The aim is to identify which of 9 crystals that contain zinc has a minimum direct gap of 3.1 eV, within 0.1 eV. The minimum direct gap is calculated for one candidate at a time with HSEsol in VASP. The geometries were taken from an earlier relaxation with LDA.

The table below lists the candidates together with their mean atomic mass, which is available beforehand.

| candidate | mean atomic mass (u) |
|---|---|
| ZnIn2Se2S2 (Cmm2) | 73.9 |
| ZnHgSe2 (R3m) | 106.0 |
| Zn3Hg2Te4Se (Imm2) | 118.7 |
| ZnHgTeS (R3m) | 106.4 |
| Zn3TeS2 (P3m1) | 64.6 |
| Sc2ZnSe2S2 (Cmm2) | 53.9 |
| ZnAl2Se2S2 (Cmm2) | 48.8 |
| ZnGa2Se2S2 (Cmm2) | 61.0 |
| Zn6Te2SeS3 (P3m1) | 68.6 |

For crystals that contain zinc, earlier results indicate that the minimum direct gap is mostly smaller where the mean atomic mass is higher. The candidates are chosen on this basis.

A first calculation for ZnGa2Se2S2 gave a minimum direct gap of 2.4 eV. To bring the value up, the next pick had a lower mean atomic mass. It was ZnAl2Se2S2, whose mean atomic mass was 48.8 u, and the result was 3.1 eV. With this result inside the tolerance, the search among the crystals was concluded after two runs.